Finding a crystal with a given band gap among crystals that contain oxygen

Which of 13 crystals that contain oxygen has a band gap of 1.9 eV, within 0.2 eV? To find out, we calculate the band gap with r2SCAN+SOC in the unnamed plane-wave code, one candidate at a time. The structures themselves come from an earlier relaxation with r2SCAN, not from the method used for the properties.

The table below gives the known mean atomic mass of each candidate.

| candidate | structure | mean atomic mass (u) |
|---|---|---|
| MgZn2O3 | Cmc2_1 | 33.8 |
| Ba2LuCu3O6 | P4/mmm | 61.4 |
| CoPtO2 | R-3m | 71.5 |
| Y2Si2O7 | C2/m | 31.5 |
| Sr6Li2SbAsO12 | R-3 | 42.2 |
| TiNb2WO8 | Cm | 45.5 |
| La2YO2 | I4/mmm | 79.7 |
| ReMoO6 | P4/nmm | 47.3 |
| TaAgO3 | R-3c | 67.4 |
| CuPbAsO4 | P-1 | 58.5 |
| BaZr2SnO6 | Pmm2 | 53.4 |
| Ba2IrO4 | I4/mmm | 75.8 |
| Si2GeO6 | C222 | 25.0 |

A useful guide here comes from earlier results for crystals that contain oxygen. In these, a higher mean atomic mass is mostly found together with a smaller band gap, and we chose candidates accordingly. The first candidate is CoPtO2, and its band gap comes out as 0.0 eV. We need to bring the value up, so the next crystal should have a lower mean atomic mass. We pick BaZr2SnO6 (53.4 u) and get 3.1 eV. The last two results define a straight line, which meets the target at a mean atomic mass of about 60.4 u. Of the remaining candidates, Ba2LuCu3O6 with 61.4 u is nearest to this, and it gives 0.0 eV. If the result changes linearly with the mean atomic mass through the last two points, the target lies at about 56.5 u. We therefore take CuPbAsO4, whose mean atomic mass of 58.5 u is the closest left, and get 2.0 eV. That matches the target of 1.9 eV, and so this crystal is the one sought. The search took four runs in total.